### Finding the pressure that gives AlCu2Au (Heusler) a chosen volume per atom

At which pressure does the volume per atom of AlCu2Au (Heusler) come to 13.149 Å³, within 0.030 Å³? This is answered with PBEsol in the unnamed code. The calculations cover only the settings 0, 2.5, 5 and 7.5 GPa.

Starting at 2.5 GPa, the value is 13.347 Å³. So far the value is too high. It is known that pressure lowers the volume per atom. The search therefore moves to 7.5 GPa, which gives 12.981 Å³. By a linear estimate from the last two runs, the target lies at about 5.2 GPa. The next run is at 5 GPa, the closest setting. It gives 13.157 Å³. This is within the tolerance. The search ends here.